Matching a required basal-plane thermal expansion coefficient at 300 K within crystals that contain tin

This entry searches 11 crystals that contain tin for a basal-plane thermal expansion coefficient at 300 K of 18.75 ×10⁻⁶/K within 0.80 ×10⁻⁶/K, calculating one candidate at a time by PBEsol in VASP. I list the Debye temperature of each candidate as found in earlier calculations.

```json
[
  {"candidate": "SnO2", "structure": "I4_1/amd", "elastic Debye temperature (K)": 401.5},
  {"candidate": "Cs2HgSnTe4", "structure": "I-42m", "elastic Debye temperature (K)": 109.3},
  {"candidate": "V2Sn", "structure": "I4/mmm", "elastic Debye temperature (K)": 427.9},
  {"candidate": "SnTe", "structure": "R3m", "elastic Debye temperature (K)": 226.7},
  {"candidate": "Si3Sn", "structure": "P-3m1", "elastic Debye temperature (K)": 392.7},
  {"candidate": "Si5Sn", "structure": "P3m1", "elastic Debye temperature (K)": 444.7},
  {"candidate": "PbSnS2", "structure": "R-3m", "elastic Debye temperature (K)": 257.2},
  {"candidate": "Mg2SnS3", "structure": "P-3m1", "elastic Debye temperature (K)": 402.3},
  {"candidate": "BaGaSnH", "structure": "P3m1", "elastic Debye temperature (K)": 271.4},
  {"candidate": "SnPbTe2", "structure": "R-3m", "elastic Debye temperature (K)": 205.4},
  {"candidate": "SiSn", "structure": "P-6m2", "elastic Debye temperature (K)": 314.1}
]
```

The choice is guided by a trend seen earlier for crystals that contain tin. Where the Debye temperature is higher, the basal-plane thermal expansion coefficient at 300 K is mostly smaller. A first calculation, for Si3Sn, gives a basal-plane thermal expansion coefficient at 300 K of 2.24 ×10⁻⁶/K. To bring the value up I take SnTe, whose Debye temperature of 226.7 K is lower. It yields 18.37 ×10⁻⁶/K. This crystal fits 18.75 ×10⁻⁶/K, and it ends the search after two runs.